For GaInSb2 (C222), we search for the share of Ga replaced by Al that gives a lattice parameter c of 6.3449 Å within 0.0003 Å, using PBEsol in VASP 6.6.1. The data set contains runs at 0, 33.3, 66.7 and 100 % only.

The first run, at 0 %, gives 6.3559 Å. A value that is too high at the outermost setting leaves only one direction open. The search therefore tries 33.3 % next and obtains 6.3544 Å.

The value moves toward the target without reaching it. We continue to 66.7 % and obtain 6.3457 Å. That step points the right way but falls short, so we go further, to 100 %, which yields 6.3449 Å. That matches the target of 6.3449 Å within the tolerance, and the search ends after four runs.